## Finding the strain along [001] under uniaxial stress that sets the mean nearest-neighbour distance of SrTe (rock salt)

For SrTe (rock salt), the strain along [001] under uniaxial stress is changed until the mean nearest-neighbour distance is 3.2924 Å, within 0.0050 Å. All runs are done with PW91 in GPAW 26.7.0. Only the values -3, -2, -1 and 0 % can be sampled in the calculations.

A first run at −1 % yields 3.3230 Å. The last value was too high. It is known that stretching a crystal usually moves its atoms apart. This points to −3 % as the next setting. The run gave 3.2558 Å. The last two runs, joined by a straight line, point to about −1.9 %. At −2 %, the nearest available setting, the result is 3.2894 Å. This value is close enough to the target. The search is complete after three runs.